Among 11 crystals that contain aluminium, the search looks for a shear modulus of 73.36 GPa, within 2.00 GPa. Each candidate is calculated in turn with PET-OMAD-S in UPET 0.3.1. For each candidate, the formation energy from earlier calculations is as follows.

```
candidate    structure  formation energy (eV/atom)
AlGa3Bi4           R3m                      0.0719
Al3In2Sb2P3         Cm                     −0.2373
Zr2Al3Ga3        I-4m2                     −0.5261
BaLaAl2Si2        P6mm                     −0.3802
La3YAl8          P-4m2                     −0.4621
Y3Mg2Al          P-3m1                     −0.2207
SrAl2As2      P6_3/mmc                     −0.6564
InAlN2           I-42d                     −0.7310
Al2Ga2P3N         Amm2                     −0.4619
AlGa5Bi6          P3m1                      0.0709
Sc4Al3N7          C2/m                     −1.7088
```

Earlier results show a pattern for crystals that contain aluminium. Those with a higher formation energy mostly have a lower shear modulus, which guides the next pick.

First: Al2Ga2P3N, with a shear modulus of 50.70 GPa. Too low. Next comes SrAl2As2, with a lower formation energy of −0.6564 eV/atom, giving 39.58 GPa. The result for SrAl2As2 moved away from the target, against the rule of thumb. Formation energy is not all that counts. The search goes on. To bring the value up, InAlN2 follows, whose formation energy of −0.7310 eV/atom is lower. Result: 73.84 GPa. This is the crystal that was sought, and the search ends.